Calculations with PBE, performed in VASP, are used to locate the pressure at which Sr2ZrNbO6 (P4/mmm) has a lattice parameter a of 4.06 Å, within 0.01 Å. Calculations are available only at the following settings: 0, 4, 8 and 16 GPa.

A first calculation at 0 GPa yields 4.12 Å.
It is well established that pressure usually shortens the lattice parameters. As the current result was too high, the setting 8 GPa was the sensible next choice, and it returned 4.06 Å.
The result falls within the tolerance, which concludes the search.